Screening crystals of space group P3m1 that contain germanium by density of states near the Fermi level

Among 11 crystals of space group P3m1 that contain germanium, find one with a density of states near the Fermi level of 0.53 states/eV per atom to within 0.02 states/eV per atom. Each candidate needs its own PBEsol calculation in SIESTA 5.4.2. The table shows the volume per atom for every candidate, taken from earlier calculations.

| candidate | volume per atom (Å³) |
|---|---|
| Ge5C | 19.6 |
| SiGe3Sn2 | 26.6 |
| NiAuPdGe | 14.7 |
| ZnGeAsN | 16.8 |
| GeSn2C | 22.3 |
| La2InAu2Ge | 24.2 |
| SiGeSn2 | 28.1 |
| Ru2SiGe3 | 16.7 |
| Si2Ge3Sn3 | 26.8 |
| GePb2C | 25.3 |
| Si3GeSn2 | 25.2 |

Earlier results for crystals of space group P3m1 that contain germanium show a pattern. Those with a larger volume per atom mostly have a lower density of states near the Fermi level. This guides our choice.

The first candidate is SiGe3Sn2. Its density of states near the Fermi level comes out at 0.05 states/eV per atom. A smaller volume per atom should bring the value up. So we try ZnGeAsN, at 16.8 Å³. The result is 0.52 states/eV per atom. That matches 0.53 states/eV per atom. The search ends after two runs.